## Search for the isotropic strain that gives PbO (P4/nmm) the wanted shortest interatomic distance

The aim is to find the isotropic strain at which PbO (P4/nmm) has a shortest interatomic distance of 2.309 Å (within 0.002 Å), using PBEsol calculations carried out with the unnamed plane-wave code. Runs are restricted to -3, -2.4, -1.2, -0.6 and 0 %.

Starting at −3 %, the calculation yields 2.273 Å. It is known that stretching the lattice lengthens the bonds. With the current value too low, −1.2 % is chosen next and yields 2.295 Å. From a straight line through the two most recent results, the target should be met at roughly −0.05 %. At 0 %, the nearest available setting, the result is 2.309 Å. Since this is within the tolerance, no further runs are needed, and the search is complete after three runs.